The share of Ca replaced by La at which the lattice parameter a of Sr3Ca4 (Cm) reaches 6.95 Å, within 0.02 Å, is sought by calculations with PBEsol in Quantum ESPRESSO 7.5. Runs are possible only at the following settings: 0, 37.5, 62.5, 87.5 and 100 %.

A value of 6.82 Å results from the initial run at 62.5 %. This is too low, and one run does not show which way to go, so a second run is made at 100 %. It gives 6.61 Å. From a straight line through the two most recent results, the target is expected near 39 %. At 37.5 %, the closest available setting, 6.88 Å is obtained. The change was in the right direction but too small. A further step to 0 % is made and gives 6.94 Å. The tolerance is met, and the search is concluded after four runs.